The aim was to find which of 9 crystals that contain silver had a formation energy of -1.229 eV/atom, within 0.060 eV/atom. The formation energy was calculated for one candidate at a time with MACE-MPA-0 in MACE 0.3.16. The table below records the mean nearest-neighbour distance of each candidate, taken from earlier calculations.

| candidate | structure | mean nearest-neighbour distance (Å) |
|---|---|---|
| AgAuTe4 | P2/c | 2.738 |
| GaInAg2O4 | P-6m2 | 2.113 |
| Ti3Ag | Cu3Au type | 2.893 |
| Ag4Pd | Ccce | 2.729 |
| AgAsS2 | R-3m | 2.650 |
| AgSiBO4 | I-4 | 1.643 |
| AgMo | Pmma | 2.675 |
| AgGaS2 | P3m1 | 2.468 |
| Mn2InAgTe4 | I-42m | 2.777 |

Earlier data on crystals that contain silver linked a larger mean nearest-neighbour distance with a higher formation energy in most cases. This relation, limited to crystals that contain silver, directed the search.

The search began with AgAuTe4, which gave -0.103 eV/atom. Too high. A smaller mean nearest-neighbour distance was sought, and GaInAg2O4, at 2.113 Å, gave -1.240 eV/atom. This was the crystal sought, and the search for -1.229 eV/atom ended after two runs.